I ask at which pressure the lattice parameter c of InCuO2 (P4mm) reaches 3.03 Å, within 0.01 Å, and answer it with PBE calculations in VASP 6.6.1. For this question I am restricted to runs at 0, 1.5, 3 and 6 GPa.

A first calculation at 0 GPa yields 3.29 Å. Because pressure usually shortens the lattice parameters, a value that is too high tells me which side to search. I choose 1.5 GPa and obtain 3.19 Å. On a straight line through the last two runs the target lies at about 3.9 GPa, so I go to 3 GPa, the nearest setting on offer. It gives 3.12 Å. From the last two runs, a straight line points to about 4.9 GPa. At 6 GPa, the nearest available setting, the result is 3.03 Å. With this value inside the tolerance, the search is complete after four runs.